At which thickness of a film with (001) faces does the minimum direct gap of PbF2 (P2_12_12_1) reach 4.255 eV, within 0.050 eV? We answer this with PBEsol calculations in GPAW. Keep in mind that runs can be done at 4, 8, 12.1 and 16.1 Å and nowhere in between.

A first run at 8 Å gives 4.623 eV.

That is too high, and one run does not show which way to go, so we try 4 Å. It gives 5.220 eV.

Wrong direction. Going to the other side, at 16.1 Å, gives 4.163 eV.

The target lies between the results at 8 Å and 16.1 Å, so we try 12.1 Å, which lies between them. It gives 4.282 eV.

This meets the target within the tolerance, and the search ends.

All runs described so far are collected in the following table in the order of calculation.

```
thickness (Å)  minimum direct gap (eV)
8                                4.623
4                                5.220
16.1                             4.163
12.1                             4.282
```